The aim is to find which of 14 crystals of space group Cm has a mean nearest-neighbour distance of 2.594 Å within 0.040 Å. Calculations with PET-OMat-S in UPET treat the candidates one after the other.

We list the known mean atomic mass of the candidates below.

| candidate | mean atomic mass (u) |
|---|---|
| GeSn3C2 | 75.46 |
| K3Na3Cu6As4 | 54.20 |
| Mg3MnZnCdO6 | 33.47 |
| HfTiV2O8 | 38.02 |
| Si6GeSnC4 | 33.99 |
| In4BiSb3 | 129.19 |
| Ti3CrCN3 | 31.20 |
| GaIn4Sb2As3 | 99.73 |
| Si8Ge5C3 | 38.99 |
| Al2Ga3As4P | 59.38 |
| Mg3Zn2CdO6 | 34.34 |
| Si3Pb5C2 | 114.43 |
| AlGaIn2N4 | 47.80 |
| LuZr | 133.10 |

Earlier results for crystals of space group Cm show that those with a higher mean atomic mass mostly have a larger mean nearest-neighbour distance, and this guides the choice of candidates.

1. For HfTiV2O8, the first candidate, the calculation gives 1.895 Å.
2. Since the result is too low, the next candidate has a higher mean atomic mass. GaIn4Sb2As3 (99.73 u) gives 2.651 Å.
3. This is too high, so we turn to a crystal with a lower mean atomic mass: GeSn3C2, with a mean atomic mass of 75.46 u, gives 2.296 Å.

The results to date and the search rule narrow the mean atomic mass of the wanted crystal to the range from 75.46 u to 99.73 u. No candidate that we have not yet tried falls within it, so the search stops after three runs. The closest value comes from GaIn4Sb2As3, at 2.651 Å.